This search looks for the pressure at which the lattice parameter a of ScGaS3 (P3m1) hits 3.694 Å to within 0.001 Å, using r2SCAN+rVV10 as implemented in VASP 6.6.1. Only 0, 0.5, 1 and 1.5 GPa are available as settings for a run.

Starting point: 0 GPa, which gives 3.702 Å. The current result is too high. It helps to recall that pressure usually shortens the lattice parameters. Following that, we moved to 1 GPa, with a result of 3.687 Å. A straight line through the last two runs reaches the target at about 0.53 GPa. The nearest setting we can use is 0.5 GPa, and it gives 3.694 Å. This is within the tolerance, and the search is complete after three runs.